Using r2SCAN in VASP 6.6.1, we look for the biaxial strain in the (0001) plane at which the volume per atom of Y2Sc5N7 (R-3m) equals 12.22 Å³ to within 0.02 Å³. Keep in mind that calculations are available only at -2.25, -1.5, -0.75 and 0 %, so the answer has to be one of these settings.

The first run, at 0 %, gives 12.36 Å³. So far the result is too high. Recall that stretching a crystal usually gives it more volume. Following that, we try −1.5 % next and obtain 12.08 Å³. The linear estimate through the last two runs is about −0.75 %. At −0.75 %, the nearest setting available, the result is 12.22 Å³. The result lies within the tolerance, and we are done.